The question is which strain along [111] under uniaxial stress brings the maximum zone-centre phonon frequency without LO shift of TiN (rock salt) to 537.18 cm⁻¹, with a tolerance of 0.60 cm⁻¹. It is answered with PET-MAD-S 1.6 calculations in UPET 0.3.1. Results can be obtained for -0.75, 0, +0.75 and +1.5 %, and for no setting in between or beyond.

The first run, at +1.5 %, gives 525.91 cm⁻¹.

Starting from an extreme setting gave a value that is too low. That leaves settings on one side only, and the next run, with +0.75 %, gives 528.77 cm⁻¹.

The last step went the right way but not far enough, so the next run is at 0 %. It gives 534.55 cm⁻¹.

The change was in the right direction but too small. A run further on, at -0.75 %, gives 537.20 cm⁻¹.

This meets the target within the tolerance. The search ends after four runs.